At which biaxial strain in the (110) plane does the Poisson's ratio of SrTe (rock salt) reach 0.2374, within 0.0010? Calculations with PBEsol in Quantum ESPRESSO answer this. We can compute the crystal only at -1.2, 0, +1.2 and +2.4 %.

A first calculation at 0 % yields 0.2455. We are above the target but cannot yet tell which way to move, so the next run uses −1.2 % and returns 0.2528. A linear estimate places the target around +1.3 %. We take the nearest setting, +1.2 %, and obtain 0.2379. That is within the tolerance, so the search stops here.